**Searching crystals that contain gallium for a specified mean nearest-neighbour distance**

The aim is to identify, among 8 crystals that contain gallium, a crystal whose mean nearest-neighbour distance is 2.08 Å within 0.02 Å. Candidates are calculated sequentially with MACE-MPA-0, using MACE 0.3.16.

The following table lists the mean atomic mass, already known, for each candidate.

| candidate | structure | mean atomic mass (u) |
|---|---|---|
| AlGa2BN4 | Cm | 29.2 |
| Ga3Ir | P4_2/mnm | 100.3 |
| AlGaTe2 | I4/mcm | 88.0 |
| Ga3InAs2P2 | Pmm2 | 67.0 |
| La3Al2GaO9 | P-3m1 | 45.6 |
| Ga2SbP | R3m | 73.0 |
| Mn2Ga | I4/mmm | 59.9 |
| Ga5Sb2AsN2 | C2 | 69.5 |

The selection relies on a trend seen in earlier results for crystals that contain gallium: a higher mean atomic mass mostly accompanies a larger mean nearest-neighbour distance. Starting with Ga3InAs2P2, the calculated mean nearest-neighbour distance is 2.46 Å. The result is too high. The next candidate therefore has a lower mean atomic mass: AlGa2BN4, at 29.2 u, which gives 1.75 Å. A linear estimate from the last two results puts the target near a mean atomic mass of 46.8 u. The nearest remaining candidate is La3Al2GaO9 (45.6 u), which yields 2.07 Å. With this result the target of 2.08 Å is met within the tolerance, and the search among the crystals ends here.